Among 10 crystals of space group P6_3/mmc, a crystal with a maximum atomic spin moment of 6.7 μB, within 0.2 μB, was sought. Candidates were calculated one after another using PBE+U in VASP.

Earlier calculations had already given volume per atom for every candidate. These values are listed below.

| candidate | volume per atom (Å³) |
|---|---|
| Ba3VRu2O9 | 13.46 |
| EuCu5Sn | 16.61 |
| K3Ni2F9 | 15.21 |
| Ba3V2IrO9 | 13.38 |
| Gd2Ag3Ru | 20.85 |
| Rb3FeCo2F9 | 15.54 |
| Gd3AlNi8 | 15.07 |
| Zn4CrAlO7 | 11.38 |
| RbV3Ge2O9 | 14.51 |
| Sr3LaV2O9 | 14.78 |

Candidates were picked using a trend seen in earlier results for crystals of space group P6_3/mmc, where those with a larger volume per atom mostly showed a larger maximum atomic spin moment.

The first calculation, for Gd2Ag3Ru, gave 7.0 μB. To bring the value down toward the target, EuCu5Sn was taken next for its smaller volume per atom of 16.61 Å³. The result was 6.7 μB. The tolerance was met with this crystal, and the search ended.